The task is to find, among 11 crystals of space group P-43m, a crystal with a density of 3.596 g/cm³, within 0.100 g/cm³. Candidates are calculated one at a time with AM05 in VASP.

The candidates and their known mean atomic mass are as follows.

```
candidate  mean atomic mass (u)
Si7Sn                     39.41
BeCu3S4                   40.99
Mg3Cu3As4                 56.32
VCu3Se4                   69.68
Be4Se3O                   36.12
Be4Te3O                   54.36
In7CuAu4                 137.93
GeC7                      19.59
ScB3N4                    16.68
Cu3AsS4                   49.23
Be4S3O                    18.53
```

As a guide, earlier data on crystals of space group P-43m show that the density is mostly higher for those whose mean atomic mass is higher.

The first candidate is BeCu3S4, with a calculated density of 4.196 g/cm³.

The result is too high. The next candidate, Be4Se3O, has a lower mean atomic mass (36.12 u) and gives 4.290 g/cm³.

Contrary to expectation, Be4Se3O gave a result further from the target, so the mean atomic mass is not the sole determinant. The search proceeds. Since the value exceeds the target, a crystal with a lower mean atomic mass is chosen next. This is GeC7, at 19.59 u, which gives 4.561 g/cm³.

The result of GeC7 did not follow the working rule and moved away from the target. Other factors besides the mean atomic mass are involved, and further candidates are calculated. Since the value exceeds the target, a crystal with a lower mean atomic mass is chosen next. This is ScB3N4, at 16.68 u, which gives 3.583 g/cm³.

This matches the target within the tolerance, so this crystal is the one sought.